**Data for CrSi2 (P6_422): mean nearest-neighbour distance against strain along [0001] under uniaxial stress**

At which strain along [0001] under uniaxial stress does the mean nearest-neighbour distance of CrSi2 (P6_422) reach 2.474 Å, within 0.003 Å? This is determined by calculations with PBEsol in the unnamed plane-wave code. No settings other than -1.2, 0, +1.2 and +2.4 % were considered in the calculations.

First, a run at 0 % is performed, giving 2.453 Å. The next run used +2.4 %, which gave 2.493 Å. This setting was chosen on the side indicated by physics, since stretching a crystal usually moves its atoms apart and the preceding value was too low. The last two runs, joined by a straight line, place the target at about +1.3 %. At +1.2 %, the nearest setting available, 2.473 Å is obtained. The deviation from the target is within the tolerance. The search was therefore closed.